For AlN (rock salt), the aim is a volume per atom of 8.451 Å³, within 0.500 Å³. The share of N replaced by As is varied, and each setting is calculated with r2SCAN in GPAW. Calculations are available only at 0, 25, 50, 75 and 100 %.

Starting at 75 %, the calculation returns 16.023 Å³. Since the value is too high and one run gives no trend, a further run follows at 50 %. It gives 13.590 Å³.

The right direction is now known, but more is needed. The next run at 25 % gives 10.974 Å³. Drawing a straight line through the two latest points places the target near 1 %. The run is made at 0 %, the nearest available setting, and gives 8.273 Å³. With this value the target is reached within the tolerance. The search is complete.